**A computational search of sheets that contain chlorine for a specified electron affinity**

We search 11 sheets that contain chlorine for one with an electron affinity of 4.004 eV to within 0.090 eV, computing each candidate in turn with PBE+D3(BJ) in GPAW 26.7.0.

Earlier calculations give the band gap of each candidate:

```
candidate          form  band gap (eV)
Bi2BrClO2      2 layers           2.38
ZrCl2      single layer           0.95
Re3Se4Cl   single layer           1.15
TiRhCl6        2 layers           0.18
NaNbCl6    single layer           2.30
AlAgCl4        4 layers           2.92
ZnCl2          3 layers           3.98
CaCdCl4    single layer           4.15
CaMgCl4        2 layers           5.33
TiPbI3Cl3  single layer           1.22
AlGaCl6        2 layers           3.80
```

Guided by earlier results for sheets that contain chlorine, in which the electron affinity is mostly smaller where the band gap is larger, the search proceeds accordingly.

First, CaCdCl4 is calculated, yielding 3.906 eV. This is too low, so a crystal with a smaller band gap follows: ZnCl2, with 3.98 eV. It gives 3.699 eV. Contrary to the expected trend, ZnCl2 moves the result away from the target. The band gap is clearly not the whole story. To raise the result, the search moves to a smaller band gap with AlGaCl6 (3.80 eV), which gives 4.039 eV. This is the crystal sought, and the search ends after three runs.